We look for a crystal with a volume per atom of 14.84 Å³, allowing 0.60 Å³. There are 14 candidates, all crystals that contain zinc. The calculations use PBE in VASP, one candidate at a time.

The candidates and their known mean atomic mass are listed here.

```
candidate,structure,mean atomic mass (u)
ZnHgPb6S8,P2/m,110
CaZnIN,R3m,62
ZnInTlO4,R3m,64
Zn2Al4Co,Cmcm,43
Zn11Cd,Pmm2,69
ZnAu2GeS4,I-42m,83
MnZn12Co,Cmmm,64
Zn3CdSe4,P3m1,78
Zn2In3Ag3,P-6m2,100
MgZnF4,I4_1/a,28
ZnCdW2O8,P2,56
ZnIn2O4,R3m,51
ZnSb,Pbca,94
ZnGaHgBi2,P2/m,151
```

For crystals that contain zinc, those with a higher mean atomic mass mostly have a larger volume per atom. This guides the choice.

ZnGaHgBi2 is calculated first. Its volume per atom is 28.99 Å³. The result is above the target. We pick a crystal with a lower mean atomic mass. This is Zn3CdSe4, at 78 u. It gives 25.09 Å³. Too high. Next is Zn2Al4Co, whose mean atomic mass is lower (43 u). The result is 15.05 Å³. The result meets 14.84 Å³. This is the crystal we sought, found after three runs.